## Screening crystals of three elements for a chosen band gap

The task: find, among 9 crystals of three elements, a crystal whose band gap is 1.8 eV within 0.1 eV. We run r2SCAN0 in VASP 6.6.1, one candidate at a time. The atoms sit where a prior PBE relaxation put them.

This table gives the known mean atomic mass for every candidate.

```
candidate        mean atomic mass (u)
Sc2GeS4 (I-4m2)                 41.54
Be2SeS (P-4m2)                  32.26
ScGaN2 (R-3m)                   35.67
Ga4SbP3 (P-43m)                 61.70
ZnPb3Se4 (R-3m)                125.36
In4AsP3 (Amm2)                  78.39
TiSiO4 (Cmmm)                   23.32
NaCuSe (P4/nmm)                 55.17
In4SbP3 (P-43m)                 84.25
```

We can use what is known for crystals of three elements. In earlier results, those with a higher mean atomic mass mostly had a smaller band gap, so that is how we pick. The first candidate is Ga4SbP3, and its band gap comes out as 2.0 eV. Too high. We move to a higher mean atomic mass and take In4AsP3, with 78.39 u, which gives 1.8 eV. This is the crystal we were after, found after two runs.